### Finding the biaxial strain in the (0001) plane at which MgZnSeS (P3m1) reaches a wanted mean nearest-neighbour distance

Using VASP 6.6.1 with PBE, we search for the biaxial strain in the (0001) plane at which the mean nearest-neighbour distance of MgZnSeS (P3m1) equals 2.4371 Å, allowing 0.0020 Å. Runs can be performed at -2, -1, 0, +1 and +2 %, but not at any intermediate setting.

The first calculation, at 0 %, yields 2.4478 Å. Given that stretching a crystal usually moves its atoms apart, we step from a result that is too high to -2 %. There we find 2.4283 Å. A straight line through the last two runs reaches the target at about -1.1 %. The nearest available setting, -1 %, gives 2.4381 Å. This lies within the tolerance, which completes the search.